# Finding the biaxial strain in the (001) plane that gives Si3Sn2 (Cm) a target in-plane stress

The aim is to find the biaxial strain in the (001) plane at which Si3Sn2 (Cm) has an in-plane stress of -2.161 GPa (tolerance 0.200 GPa). Calculations were run with PBE in SIESTA 5.4.2. The available settings are limited to -2, -1, +1 and +2 %.

Run 1 is at -1 % and gives -1.181 GPa. The current value is too high, and more stretching needs more tensile stress. The search therefore continued with -2 %, which produced -2.275 GPa.

As this is close enough to the target of -2.161 GPa, no further runs were needed. For exactly -2.161 GPa, interpolation between runs gives a setting of about -1.90 %.